We looked for the share of In replaced by Ga at which AlIn3O6 (R3) has a lattice parameter a of 4.98 Å, to within 0.02 Å, using MACE-MPA-0 in MACE. Calculations could be set up at 0, 33.3, 66.7 and 100 % and at no other settings.

We started at 0 %, which gave 5.37 Å. After the first run at the end of the range gave too high a value, the only settings left were on one side of it. We ran 66.7 % next. The result was 5.11 Å. This moved toward the target without reaching it, so we continued to 100 %. The result was 4.98 Å. The value was within the tolerance, so we stopped after three runs.